The aim is to identify the strain along [111] under uniaxial stress for which WO3 (ReO3 type) exhibits a transverse strain of 0.40 % within 0.09 %. The calculations employ MACE-MPA-0 as implemented in MACE 0.3.16. Runs could be performed exclusively at -2.4, -1.2, +1.2 and +2.4 %, and no intermediate settings were considered.

At +1.2 %, the first result is -0.44 %. The value obtained so far is too low. Since a crystal that is stretched in one direction usually shrinks across it, the next run used -1.2 %, which gave 0.44 %.

The result agrees with the target of 0.40 % within the tolerance, which concludes the search. An interpolation between the calculated points places exactly 0.40 % at about -1.09 %.